**Finding a match for a specified band gap among crystals that contain aluminium**

The goal was to identify which of 15 crystals that contain aluminium has a band gap of 0.46 eV to within 0.09 eV. For this purpose, the band gap was calculated with PBE in Quantum ESPRESSO 7.5, one candidate after another. The crystal structures used in these calculations had been relaxed beforehand with PBEsol.

The mean atomic mass of each candidate is already known and is listed in the following table.

```
candidate	mean atomic mass (u)
Sc2AlN3 (Cm)	26.49
TaAl3O7 (C222_1)	33.99
Ti2TaAl12Mo (P4/mmm)	43.53
YAl4N5 (R-3m)	26.69
Ti2TaNbAl8 (Cm)	48.79
AlGa2InO6 (P-3m1)	37.72
AlGa2As3 (Imm2)	65.20
Nb3AlC2 (P6_3/mmc)	54.95
La2MnAlO6 (P4/mmm)	45.57
Y2Sc3AlN6 (Cm)	35.31
Al3InN4 (P4/mmm)	31.47
AlIn4Sb3P2 (R3m)	91.35
AlFe3Ge (Pm-3m)	53.43
TiAlCoRh (Pmmm)	59.17
Al4SbP3 (P-43m)	40.33
```

Earlier results for crystals that contain aluminium show that those with a higher mean atomic mass mostly have a smaller band gap, and this trend guided the choice among the candidates.

1. We began with AlFe3Ge, for which the calculation yields 0.00 eV.
2. The value falls short of the target, and we therefore selected La2MnAlO6, whose mean atomic mass of 45.57 u is lower. Its calculation gives 0.00 eV.
3. This is below the target, so we turned to a crystal with a lower mean atomic mass, namely Al4SbP3 (40.33 u), which gives 0.54 eV.

Its value matches the target of 0.46 eV within the tolerance, so this is the crystal that was sought.